# Setting the thickness of a film with (010) faces to match a wanted density of states near the Fermi level for VW2Si4Ge2 (Fmmm)

We want to find the thickness of a film with (010) faces at which VW2Si4Ge2 (Fmmm) has a density of states near the Fermi level of 1.2 states/eV per atom, give or take 0.1 states/eV per atom. The runs use PBE in VASP 6.6.1. The set of settings that can be run is fixed to 4, 8, 12 and 15.9 Å.

To begin, we calculate at 12 Å. The result is 0.6 states/eV per atom.

This is too low. To find out which way the value moves, we make a second run at 15.9 Å and get 0.5 states/eV per atom.

Since the value moved away from the target, we switch direction and calculate at 4 Å, which gives 1.2 states/eV per atom.

This is within the tolerance of the target, so the search stops here.